Runs with MACE-MPA-0 in MACE search for the biaxial strain in the (0001) plane that brings the density of Co2Cu3 (R-3m) to 8.544 g/cm³, within 0.040 g/cm³. At -3, -1.5, 0, +1.5 and +3 % a run is possible, and at no other setting.

Starting at 0 % yields 8.910 g/cm³. The value so far is too high. Since stretching a crystal usually lowers its density, the next setting is +1.5 %. It gives 8.720 g/cm³.

A straight line through the last two runs reaches the target near +2.9 %. The nearest available setting is +3 %, which gives 8.539 g/cm³. Close enough to 8.544 g/cm³. The search stops after three runs.

All runs described above are listed below in the order they were made.

```
strain (%)	density (g/cm³)
0	8.910
1.5	8.720
3	8.539
```